### Protocol: finding a chosen longitudinal speed of sound within a set of crystals of space group Cm

The longitudinal speed of sound is to be calculated with PBEsol in VASP, one crystal at a time, until one of 12 crystals of space group Cm is found with a value of 6.1 km/s, within 0.1 km/s. The following table lists the candidates with their mean atomic mass, which is known beforehand.

| candidate | mean atomic mass (u) |
|---|---|
| CaMg2CdSe4 | 64.6 |
| GaIn3N4 | 58.8 |
| Cs2Ge2Br3Cl3 | 75.7 |
| AlGa2SbP2 | 58.4 |
| MgCdSeS | 61.9 |
| Sc2SiSnO7 | 31.7 |
| Al2In3SbP4 | 64.4 |
| Mg2ZnAl3Sb3Te3 | 78.6 |
| Al2GaIn3As3P3 | 65.5 |
| CaMg2CdO4 | 33.1 |
| Be6Te5S | 60.3 |
| Al5Sb3AsP | 60.6 |

A guide for the search comes from earlier results for crystals of space group Cm. Within this group, a higher mean atomic mass mostly goes with a lower longitudinal speed of sound.

1. The first candidate is CaMg2CdSe4, with a longitudinal speed of sound of 3.8 km/s.
2. The value is too low. We move to a lower mean atomic mass and take CaMg2CdO4 (33.1 u), which gives 6.0 km/s.

That is within the tolerance, so this is the crystal the search was meant to find.